The question here is at which pressure the density of Ba2CuTeSe6 (I4/m) reaches 5.78 g/cm³, within 0.01 g/cm³, and we answer it with PBEsol calculations in VASP. Now, runs can be done at 0, 0.5, 1 and 1.5 GPa, but not at any other setting.

The first run is at 0 GPa, and it comes out at 5.66 g/cm³. The value so far is too low, and since pressure raises the density, the next setting to try is 1 GPa, which gives 5.78 g/cm³. That result is within the tolerance, and the search ends.